Among 12 crystals of space group R3m, the aim was to find one whose maximum zone-centre phonon frequency without LO shift is 287.23 cm⁻¹, give or take 20.00 cm⁻¹. Each candidate was calculated in turn with PBE, using VASP.

Here are the candidates with their mean atomic mass, which we already know:

| candidate | mean atomic mass (u) |
|---|---|
| ZrSiC2 | 36 |
| ScGaN2 | 36 |
| GeSnN2 | 55 |
| Zn4SeS3 | 55 |
| Zn2TeS | 73 |
| Li2ZrAlBO6 | 22 |
| WSiC2 | 59 |
| CsKICl | 84 |
| MgAlGaO4 | 26 |
| KNbO3 | 36 |
| LiAlSe2 | 48 |
| BaCaSO | 56 |

Among crystals of space group R3m, a higher mean atomic mass usually goes with a lower maximum zone-centre phonon frequency without LO shift, at least in earlier results. That steered which candidates I picked.

1. First up was WSiC2, at 765.35 cm⁻¹.
2. With the result too high, I turned to CsKICl, which has a higher mean atomic mass (84 u), and obtained 110.53 cm⁻¹.
3. A linear estimate from the last two points suggests a mean atomic mass of roughly 77 u. The closest remaining candidate is Zn2TeS at 73 u, which gave 280.85 cm⁻¹.

So this is the crystal in question, and the search ended after three runs.